For In3Ni4Ag3 (P2/m), which biaxial strain in the (100) plane brings the volume per atom to 17.53 Å³, within 0.03 Å³? We calculate it with PBE, using VASP. Only 0, +0.75, +1.5 and +2.25 % are possible settings for a run here.

The first run, at 0 %, gives 17.35 Å³. The value so far is too low. Since stretching a crystal usually gives it more volume, the next setting to try is +0.75 %, and it gives 17.52 Å³. The result matches 17.53 Å³ within the tolerance, which ends the search after two runs.